Among 11 crystals of three elements, the aim was to find one with a volume per atom of 13.575 Å³ within 0.500 Å³. The volume per atom was calculated for one candidate at a time with WC in SIESTA 5.4.2.

Known values of the mean atomic mass for all candidates were as follows.

| candidate | structure | mean atomic mass (u) |
|---|---|---|
| NbPO5 | P4/nmm | 29.12 |
| SrMn4O8 | R-3m | 33.49 |
| MgZnO2 | P-4m2 | 30.42 |
| SnSiO4 | Cmmm | 35.13 |
| Ca4Cl5F3 | Pm | 32.88 |
| SiPb2C | R3m | 113.62 |
| LaScO3 | P3m1 | 46.37 |
| TiPtSi | Pnma | 90.34 |
| Rb2Ni3S4 | Fmmm | 52.81 |
| Sr2PdO3 | Immm | 54.94 |
| K2PtCl6 | Fm-3m | 54.00 |

Earlier results for crystals of three elements had shown a tendency for those with a higher mean atomic mass to have a larger volume per atom as well, and the search made use of this.

For NbPO5, the first crystal calculated, the result was 11.995 Å³.

The result was too low, so a crystal with a higher mean atomic mass was chosen next: SnSiO4, with a mean atomic mass of 35.13 u. It gave 10.150 Å³.

For SnSiO4, the value moved away from the target in spite of the rule of thumb. Other factors besides the mean atomic mass evidently played a role, and further candidates were calculated. The next candidate, Rb2Ni3S4, was chosen for its higher mean atomic mass of 52.81 u, because the previous value was too low. It gave 21.522 Å³.

From the last two results, a straight line indicated a mean atomic mass of about 40.45 u. Of the crystals not yet calculated, LaScO3 (46.37 u) was closest and gave 13.604 Å³.

This crystal met the requirement, and the search ended after four runs.